The question for VO2 (rutile) is at which biaxial strain in the (110) plane its volume per atom reaches 9.840 Å³, within 0.020 Å³. We answer it with r2SCAN calculations in the unnamed plane-wave code. Only the settings -0.75, 0, +0.75 and +1.5 % are available for runs.

The search begins at 0 %, with a result of 9.724 Å³. Our current value was too low. Physics helps here: stretching a crystal usually gives it more volume. That fixes the side of the next setting, +0.75 %, and the run there gave 9.845 Å³.

The target is met at +0.75 % with 9.845 Å³. In total the search needed two runs. If we interpolate between the runs, the setting for exactly 9.840 Å³ comes out near +0.719 %.